We want to find the biaxial strain in the (11-20) plane at which the in-plane stress of GaAlN2 (P3m1) reaches -3.16 GPa, within 0.60 GPa. To answer this, we run PET-OMat-S calculations in UPET. We are restricted here to a fixed set of settings, namely -1.5, -0.75, +0.75 and +1.5 %.

At -1.5 %, the first calculation yields -5.85 GPa. The result is too low. Physics helps with the next choice here: more stretching needs more tensile stress. Following this, we move to +0.75 %, which gives 2.86 GPa.

A straight line through the last two runs reaches the target at about -0.81 %. The nearest setting available is -0.75 %, which gives -2.97 GPa. This is within the tolerance, so the search ends here.